At what pressure does BaZrAg2Te4 (Cmm2) have a minimum direct gap of 2.44 eV, within 0.05 eV? Calculations with GLLB-SC in GPAW 26.7.0 answer this. Structural relaxation preceded these calculations and was done with PBE. Of all possible settings, only 0, 1, 2 and 4 GPa are covered by calculations.

The search begins at 0 GPa, with a result of 2.61 eV. Too high a value at the very first setting, which lies at one end of the range, leaves settings on one side only. Of these, 2 GPa is tried next and gives 2.15 eV.

A straight line through the last two runs reaches the target at about 0.7 GPa. The nearest available setting is 1 GPa, which gives 2.44 eV. With that, the result lies within the tolerance, and the search stops after three runs.